Here the pressure is varied until the calculated lattice parameter c of ZrMoN2 (P-6m2) lies within 0.003 Å of 5.535 Å. All runs use PET-OMat-S in UPET 0.3.1. Runs are possible only at the following settings: 0, 2.5, 5, 7.5 and 10 GPa.

The first run, at 2.5 GPa, gives 5.567 Å.

It is known that pressure usually shortens the lattice parameters. With the value so far too high, the workflow continues on the side this indicates and calculates 7.5 GPa, which yields 5.535 Å. The result is within the tolerance, so the workflow accepts it and stops the search.